Here is the question. Which of these 10 crystals that contain arsenic has a formation energy of -0.19 eV/atom, within 0.01 eV/atom? We calculate the formation energy one candidate at a time, with PBE+D3 in SIESTA 5.4.2.

Before any run, we have the mean atomic mass of each candidate. It is listed below.

| candidate | mean atomic mass (u) |
|---|---|
| ZnGeAsP (I2_12_12_1) | 60.98 |
| SnPbAs2 (R3m) | 118.94 |
| In6Sb2As3P (P31m) | 99.02 |
| K4ZnAsP (R3m) | 46.81 |
| Ga3SbAsP (Imm2) | 72.80 |
| Al2AsP (Pmn2_1) | 39.96 |
| K4ZnAs2 (R-3m) | 53.09 |
| ZnBeGe2As2P2 (C2) | 53.93 |
| Al2GaInSbAs5 (Cm) | 73.49 |
| AlGa4As4N (I-4m2) | 61.96 |

Earlier results give us a hint for crystals that contain arsenic. Those with a higher mean atomic mass mostly have a higher formation energy as well. We let this guide the choice. The search begins with Ga3SbAsP. Its formation energy is -0.28 eV/atom. That is too low. So we want a crystal whose mean atomic mass is higher. We take Al2GaInSbAs5, with a mean atomic mass of 73.49 u. It gives -0.22 eV/atom. The value is below the target. Next comes a crystal with a higher mean atomic mass: In6Sb2As3P, at 99.02 u. Its result is -0.20 eV/atom. That is close enough to the target. This crystal is the one, and it took three runs to find.